Calculations with PBEsol in Quantum ESPRESSO, carried out for one candidate at a time, are used to find which of 13 crystals of three elements has a density of 11.9 g/cm³ within 0.3 g/cm³. Already known for all candidates is the mean atomic mass, shown in the table below.

```
candidate	mean atomic mass (u)
TaNbN2 (P-3m1)	75.5
TaAlRu2 (Heusler)	102.5
HfCo2Ge (P4/mmm)	92.2
ZnHg3Te4 (P-43m)	147.2
InSbS2 (R-3m)	75.2
Cu2AgPt (R-3m)	107.5
Si3Ge3N8 (P-6)	29.6
Mg3CdTe4 (Cm)	87.0
InRuF4 (P-43m)	48.6
Li4ICl3 (Pm-3m)	32.6
MgInNi2 (Heusler)	64.1
TaVGe4 (Pmc2_1)	87.1
Si2GeSn (P-4m2)	61.9
```

For crystals of three elements, previous results show a higher density in most cases where the mean atomic mass is higher. This relation directs the search. The search begins with Cu2AgPt, whose density comes out as 13.0 g/cm³. Since the result is too high, HfCo2Ge is chosen next for its lower mean atomic mass (92.2 u). Its calculation yields 11.4 g/cm³. The last two results, taken on a straight line, point to a mean atomic mass of about 97.0 u. The closest remaining crystal, TaAlRu2 with 102.5 u, gives 11.9 g/cm³. With its result inside the tolerance, this crystal is the one sought, and no further candidates are examined.